# Finding the share of In replaced by Ga at which In8SbAsP6 (Cm) reaches a target mean nearest-neighbour distance

The question addressed here is the share of In replaced by Ga needed for the mean nearest-neighbour distance of In8SbAsP6 (Cm) to reach 2.523 Å within 0.010 Å. It is answered by PBE calculations run in VASP. Calculations are available only at 0, 25, 62.5, 75 and 100 %.

At 100 %, the starting point, the value is 2.402 Å. A value that is too low at the extreme setting of the range leaves only one direction open. The search continued with 62.5 % and obtained 2.457 Å.

From a linear estimate through the last two points, the target lies at about 17 %. The next run therefore uses 25 % and gives 2.517 Å. This meets the target 2.523 Å within the tolerance, and no further run is needed.